Selection by elastic constant C33 within a set of crystals that contain phosphorus

Among 12 crystals that contain phosphorus, which one has an elastic constant C33 of 65.3 GPa? The tolerance is 10.0 GPa. Candidates are calculated one after another with PET-OMAD-S in UPET 0.3.1.

The table below gives the formation energy of each candidate, taken from earlier calculations.

```
candidate          formation energy (eV/atom)
TaP (WC type)                         -1.0139
Ga3InB2P6 (P3m1)                      -0.1028
Ga4Bi2SbP (I-42m)                     -0.0586
In2SbP (R3m)                          -0.0851
Ga2In4Sb5P (P3m1)                     -0.0819
Ga5InP6 (P3m1)                        -0.3455
Al3Ga2BP6 (P3m1)                      -0.3408
Zr4AuP (P4/mcc)                       -0.7552
In4SbP3 (R3m)                         -0.1337
SrCd2AsP (P4mm)                       -0.4670
Ga2AsP (I-42d)                        -0.3560
Al3P3N8 (R-3m)                        -0.8198
```

For crystals that contain phosphorus, earlier results link the formation energy and the elastic constant C33. Where the formation energy is higher, the elastic constant C33 is mostly lower. This guides the selection.

1. The first candidate is TaP. Its elastic constant C33 comes out as 405.1 GPa.
2. The value is above the target. The next candidate needs a higher formation energy. Ga2AsP has -0.3560 eV/atom and gives 108.0 GPa.
3. The target is estimated at a formation energy of about -0.2614 eV/atom by a straight line through the last two points, and Al3Ga2BP6, with -0.3408 eV/atom, is the closest remaining choice. It gives 194.7 GPa.
4. Al3Ga2BP6 does not follow the rule of thumb. Its result lies further from the target, so other factors besides formation energy matter. To lower the result, Ga3InB2P6, with a higher formation energy of -0.1028 eV/atom, is calculated next: 232.6 GPa.
5. The result for Ga3InB2P6 moved away from the target, against the rule of thumb. So formation energy is not all that counts. We are above the target. We therefore move to a higher formation energy. The candidate Ga2In4Sb5P has -0.0819 eV/atom and gives 95.7 GPa.
6. The result exceeds the target. So we choose Ga4Bi2SbP, whose formation energy is higher at -0.0586 eV/atom. Its result is 70.8 GPa.

This crystal fulfils the target of 65.3 GPa. The search is complete.